## Choosing one of the crystals of space group P3m1 by its maximum zone-centre phonon frequency without LO shift

In this part I wanted to find out which of 11 crystals of space group P3m1 has a maximum zone-centre phonon frequency without LO shift of 416.2 cm⁻¹, within 20.0 cm⁻¹. I calculated the maximum zone-centre phonon frequency without LO shift for one candidate at a time with r2SCAN in the unnamed code. The table below lists the mean nearest-neighbour distance of each candidate, taken from earlier calculations.

| candidate | mean nearest-neighbour distance (Å) |
|---|---|
| In2PN | 2.274 |
| NbSi3C4 | 1.917 |
| Hf2TiC2N | 2.232 |
| WMoC | 2.116 |
| HfNbSi | 2.565 |
| TaWN | 2.145 |
| MgGePN | 2.016 |
| NiCuRu | 2.507 |
| SiGe2 | 2.408 |
| NiRhRu2 | 2.561 |
| AlGa2InSb4 | 2.685 |

Since earlier results for crystals of space group P3m1 show that a larger mean nearest-neighbour distance mostly means a lower maximum zone-centre phonon frequency without LO shift, I used the mean nearest-neighbour distance to decide where to look next. The first candidate I calculated was NiRhRu2, and its maximum zone-centre phonon frequency without LO shift came out as 273.6 cm⁻¹. This was too low, so I chose a crystal with a smaller mean nearest-neighbour distance next: SiGe2, whose mean nearest-neighbour distance is 2.408 Å. It gave 407.7 cm⁻¹. This crystal matches the target of 416.2 cm⁻¹ within the tolerance, which ended my search.